The aim of this search is to find the biaxial strain in the (10-10) plane at which the volume per atom of YScAl2O6 (P-3m1) reaches 11.252 Å³, within 0.009 Å³. Each run is a PET-OMat-S calculation in UPET. No run can be made at settings other than -0.5, 0, +0.5 and +1 %.

The starting point is +0.5 %, and the result there is 11.361 Å³. A result that is too high can be corrected with a known relation, namely that stretching a crystal usually gives it more volume. Following it, the search continues at -0.5 %, which gives 11.247 Å³.

With 11.247 Å³ at -0.5 %, the target is met, and the search ends after two runs. Interpolating the results gives about -0.456 % as the setting where exactly 11.252 Å³ would be reached.